Adjusting strain along [11-20] under uniaxial stress to reach a set volume per atom for WMo3Se4S4 (P3m1)

Question: at which strain along [11-20] under uniaxial stress does the volume per atom of WMo3Se4S4 (P3m1) reach 18.127 Å³, within 0.040 Å³? Answered by calculations with PBE+D3(BJ) in VASP. Only the following settings are open for runs: -3, -1.5, 0, +1.5 and +3 %.

First run at 0 %: 18.498 Å³. So far the value is too high. The next run uses -3 %, chosen because stretching a crystal usually gives it more volume. It gives 18.131 Å³. The target was 18.127 Å³, and this result is within tolerance. Done.